Which of 11 crystals of space group C2/m has a density of 8.37 g/cm³, within 0.10 g/cm³? The density is calculated with SCAN+rVV10 in VASP, one candidate at a time.

Each candidate is listed below with its mean atomic mass, which is already known.

```
candidate  mean atomic mass (u)
Sb2Te2Se3                 105.1
Sb2Te5                    125.9
Bi2Te2O                   137.8
Mg2SiGeO6                  24.5
Mg2TiGeO6                  26.5
HfTeSe                    128.4
Cd2HgC3N6                  45.5
Mg2GeSnO6                  33.6
CdHg2C3N6                  52.8
In2Ge2O7                   44.3
CdPbS2                     95.9
```

Earlier results for crystals of space group C2/m show that a higher mean atomic mass mostly comes with a higher density. This trend guides the choice of candidates. The search starts with Mg2GeSnO6, which gives 5.64 g/cm³. Since the value falls short of the target, a crystal with a higher mean atomic mass is chosen next. This is Bi2Te2O, at 137.8 u, which gives 8.31 g/cm³. This lies inside the tolerance, which identifies this crystal as the one sought.